### Search among crystals that contain nitrogen for a target density

Calculations with r2SCAN+rVV10 in VASP were made, one candidate at a time, to find which of 11 crystals that contain nitrogen had a density of 12.06 g/cm³ within 0.30 g/cm³.

For all candidates the mean atomic mass was known in advance:

```
candidate  structure  mean atomic mass (u)
W3Mo5N8           Cm                    71
ZrCrN2         P-6m2                    43
Ge3Sn3N8          R3                    49
LuN        rock salt                    94
YN         NiAs type                    51
ScAlN2           R3m                    25
AlP2N3          Fmm2                    22
HfMo5CN5        P3m1                    62
TiBrN           Pmmn                    47
YSc2AlN4        P2/m                    33
YScAlInN4       P2/m                    41
```

For crystals that contain nitrogen, a higher mean atomic mass had mostly gone with a higher density in earlier results, and this was used to decide which candidate to try.

First, AlP2N3 was calculated: 3.34 g/cm³. The value was below the target. A higher mean atomic mass was needed, and W3Mo5N8, at 71 u, gave 11.74 g/cm³. The result was too low. Next came LuN, with a higher mean atomic mass of 94 u, which gave 11.98 g/cm³. Its result matched 12.06 g/cm³ within the tolerance, which made it the crystal looked for.